### Target mean nearest-neighbour distance within crystals that contain hafnium

Which of these 14 crystals that contain hafnium has a mean nearest-neighbour distance of 1.80 Å, give or take 0.02 Å? We work through them one by one with PET-OMat-S+D3(BJ) runs in UPET.

For guidance, the mean atomic mass of each candidate, already known:

```
candidate     structure  mean atomic mass (u)
ZrHfO4               Pc                    56
HfSnCl8              P2                    58
Hf3Se5S            P31m                   107
HfSi2Ge3N8           Pm                    40
Cs4ZrHfI7Br5         P1                   116
ZrHf3O8           P-42m                    63
ZrHfS4               P1                    66
Hf4P4C           I4/mmm                    94
ZrHf3S8            P2/m                    74
Hf3TiS8            P2/m                    70
Hf3Si3P8             C2                    62
Hf2P2S            P-3m1                    90
Zr3HfSe8          P-3m1                    90
ZrHf4S10           C2/m                    75
```

Among crystals that contain hafnium, a higher mean atomic mass mostly goes with a larger mean nearest-neighbour distance in earlier results. We use that to guide the choice.

HfSnCl8 goes first and gives 2.39 Å. Since the value exceeds the target, the next candidate is HfSi2Ge3N8, whose mean atomic mass is lower at 40 u. Its result is 1.80 Å. That settles it: this is the crystal we were looking for.